Search among crystals that contain silicon for a crystal with a prescribed maximum zone-centre phonon frequency without LO shift

Calculations with tblite at the GFN1-xTB level were carried out candidate by candidate to find which of 13 crystals that contain silicon has a maximum zone-centre phonon frequency without LO shift of 347.3 cm⁻¹ within 20.0 cm⁻¹. Table entries below give the mean nearest-neighbour distance of each candidate as known from earlier calculations.

| candidate | structure | mean nearest-neighbour distance (Å) |
|---|---|---|
| Si3PbC4 | Amm2 | 1.96 |
| Si5Ge3PbC3 | P3m1 | 2.12 |
| Si3Ge2PbC2 | Pm | 2.07 |
| SiGe | zinc blende | 2.47 |
| Si6GeSn3 | R3m | 2.46 |
| SiGe | NiAs type | 2.66 |
| HfSi3C4 | Amm2 | 1.95 |
| Si4PbC5 | P3m1 | 1.94 |
| GeSiC2 | P3m1 | 1.96 |
| NbSi3Ge2C2 | Cm | 2.10 |
| Si5Ge5PbC | Cm | 2.30 |
| Si5Ge6Sn | C2 | 2.47 |
| Co3RhSi4 | R3 | 2.40 |

Among crystals that contain silicon, a larger mean nearest-neighbour distance has mostly gone with a lower maximum zone-centre phonon frequency without LO shift in earlier results, and the choice of candidates is guided by this. A first calculation for HfSi3C4 gives 767.7 cm⁻¹. With the result above the target, we turned to Co3RhSi4, whose mean nearest-neighbour distance of 2.40 Å is larger, and found 390.5 cm⁻¹. On a linear estimate, the target should be met at a mean nearest-neighbour distance near 2.45 Å. Si6GeSn3, with a mean nearest-neighbour distance of 2.46 Å, is the nearest of the remaining crystals and gives 450.9 cm⁻¹. This result for Si6GeSn3 goes against the rule of thumb, moving away from the target, and so the mean nearest-neighbour distance cannot be all that matters. As the result is too high, SiGe (NiAs type) was taken next because of its larger mean nearest-neighbour distance, 2.66 Å, and it gives 203.8 cm⁻¹. With the result below the target, we turned to SiGe (zinc blende), whose mean nearest-neighbour distance of 2.47 Å is smaller, and found 332.0 cm⁻¹. This matches the target of 347.3 cm⁻¹ within the tolerance, so this crystal is the one in question.